At which pressure does BaS (rock salt) reach a density of 4.294 g/cm³, within 0.007 g/cm³? Runs with r2SCAN in VASP answer this. We can compute at 0, 0.5, 1 and 1.5 GPa, and at no setting in between.

The starting run, at 0 GPa, yields 4.249 g/cm³.

Current result: too low. Because pressure raises the density, 0.5 GPa is the setting to try next. The run gives 4.295 g/cm³.

That meets the target of 4.294 g/cm³ within tolerance. Search closed after two runs.